The task is to find, among 11 crystals that contain gallium, a crystal with a volume per atom of 23.842 Å³, within 0.500 Å³. Candidates are calculated one at a time with r2SCAN in VASP 6.6.1.

For every candidate, the mean atomic mass is known in advance, as listed here.

```
candidate,structure,mean atomic mass (u)
Al2Ga3InAs5P,Cm,65.3
Ga6SbAs5,P31m,76.2
Al2GaIn2B3P8,Pm,39.6
YGaP2,P-4m2,55.1
TiGaAu,half-Heusler,104.9
KGaO2,R-3m,35.2
Li2AlGaSe4,I-4,53.3
Mg2Al3GaO8,R-3m,23.4
Y2GaInO6,P-6m2,45.8
Ga7Sb3P4,R3m,69.8
GaCuSe2,P6_3/mmc,72.8
```

Earlier results for crystals that contain gallium show that a higher mean atomic mass mostly comes with a larger volume per atom. This trend guides the choice of candidates.

Candidate 1 is Mg2Al3GaO8, and the result is 9.662 Å³. This is below the target, so the next candidate has a higher mean atomic mass: Ga6SbAs5, with a mean atomic mass of 76.2 u. It gives 23.691 Å³. The result agrees with the target of 23.842 Å³ within the tolerance. The search ends with this crystal.